Here the task is to find which thickness of a film with (001) faces gives CaSO4 (Cmcm) a band gap of 5.60 eV, within 0.04 eV, and r2SCAN calculations in VASP 6.6.1 do the work. Now, runs can be done at 3.5, 7, 10.5 and 14 Å, but not at any other setting.

First we try 14 Å. That gives 6.38 eV. The first run lay at the limit of the available settings, and its value is too high. Of the settings left, 7 Å is taken next. The result is 6.27 eV. The last step helped but fell short, so the next run is at 3.5 Å, further along. It gives 5.63 eV. This lands close enough to 5.60 eV, so we are done after three runs.